**A worked example: biaxial strain in the (0001) plane and the volume per atom of Zn3AlInO6 (R3m)**

Here we search for one setting. What biaxial strain in the (0001) plane brings the volume per atom of Zn3AlInO6 (R3m) to 11.81 Å³? We accept any result within 0.03 Å³. The runs use VASP 6.6.1 with PBE. Runs are possible at -2, -1, 0, +1 and +2 %, and at no other setting.

We begin with a run at 0 %. It returns 11.93 Å³. So far the value is too high. Since stretching a crystal usually gives it more volume, the search moves to −2 %. That run gives 11.65 Å³.

Draw a straight line through the last two runs. It reaches the target at about −0.9 %. The nearest available setting is −1 %. It gives 11.79 Å³. This is close enough to the target of 11.81 Å³. We stop here.